The thickness of a film with (11-20) faces is sought at which the minimum direct gap of LiBC (P6_3/mmc) comes to 1.87 eV (tolerance 0.04 eV). Method: HSE06@PBE in GPAW 26.7.0. Each structure was first relaxed with r2SCAN. Only the settings 4.1, 5.5, 6.9 and 8.2 Å are available for runs.

First, at 5.5 Å, the result is 1.42 eV. Too low, but which way to go is not yet known. At 4.1 Å: 1.16 eV. Reversing direction, the run at 6.9 Å gives 1.73 eV. The trend is right but too small, so 8.2 Å follows and gives 1.87 eV. The target of 1.87 eV is met within the tolerance, and the search stops here.